The task is to find, among 11 crystals of four elements, one whose minimum optical phonon frequency equals 67.80 cm⁻¹ to within 6.00 cm⁻¹. Candidates are calculated one after another with r2SCAN, using the unnamed code.

The table below lists the candidates together with their bulk modulus, as obtained in earlier calculations.

| candidate | bulk modulus (GPa) |
|---|---|
| MgHfAl2O6 (R3) | 195.4 |
| LiInCo4Se8 (F-43m) | 78.2 |
| Mg2Cd2TeSe3 (P3m1) | 46.7 |
| GaInAsN (I2_12_12_1) | 96.4 |
| Ga8As4P3N (R3m) | 83.5 |
| ZrNb2MoN4 (P-6m2) | 315.0 |
| AlGa2In3As6 (P3m1) | 63.7 |
| ZnCdCu2O4 (P4/mmm) | 178.0 |
| In3AsPN (P3m1) | 73.8 |
| Sc2AlInO6 (R3) | 197.0 |
| Ba2ZrSnO6 (P4/mmm) | 160.9 |

In crystals of four elements, as earlier calculations show, a higher bulk modulus mostly coincides with a higher minimum optical phonon frequency. The search takes this tendency as its guide.

The search starts with Mg2Cd2TeSe3, which gives 29.41 cm⁻¹.

Since the value is too low, the next candidate should have a higher bulk modulus. GaInAsN, with 96.4 GPa, gives 84.96 cm⁻¹.

Linear estimation gives a bulk modulus of about 81.0 GPa for the target. Among the candidates left, Ga8As4P3N lies nearest at 83.5 GPa, and its result is 64.56 cm⁻¹.

This crystal is therefore the one sought, and the search ends here.